### Which pressure gives GaAs (zinc blende) the density we want?

Using PBE in CP2K, I look for the pressure at which the density of GaAs (zinc blende) equals 5.33 g/cm³, within 0.03 g/cm³. I can only run the calculations at 0, 2, 4 and 8 GPa, so the answer must be picked from these settings.

Starting at 0 GPa, I obtain 5.02 g/cm³. The current result is too low. I use the fact that pressure raises the density to choose the side, and run 2 GPa. The result is 5.18 g/cm³. I fit a straight line to the last two runs and read off about 3.9 GPa. The run at 4 GPa, the nearest available setting, gives 5.32 g/cm³. The result lies within the tolerance, so I am done after three runs.